**Tuning the density of Na3ScAs2 (Cmmm) by pressure**

The pressure is sought at which the density of Na3ScAs2 (Cmmm) comes to 2.70 g/cm³, to within 0.03 g/cm³. Runs use PBE with CP2K. Calculations are available only at 0, 2, 4 and 8 GPa.

The first run, at 0 GPa, gives 2.41 g/cm³. So far the value is too low. It is known that pressure raises the density. Accordingly 4 GPa is tried next and yields 2.72 g/cm³. The result lies within the tolerance, and the search stops here. Interpolation between the runs puts the exact value of 2.70 g/cm³ at about 3.74 GPa.